# The biaxial strain in the (001) plane at which GaP (zinc blende) attains a given band gap

The question is at which biaxial strain in the (001) plane the band gap of GaP (zinc blende) reaches 1.94 eV, within 0.02 eV. Calculations with G0W0@PBE in VASP provide the answer. The crystal structures used in these calculations had previously been relaxed with PBE. Calculations are available only at 0, +0.8, +1.6 and +2.4 %, so the search is confined to these settings.

The search begins at 0 %, where the value is 2.08 eV. With the first run placed at one end of the range of settings and its result too high, the remaining candidates all lay on one side, and the following run, at +0.8 %, gave 1.95 eV. That result falls within the tolerance, which brought the search to an end.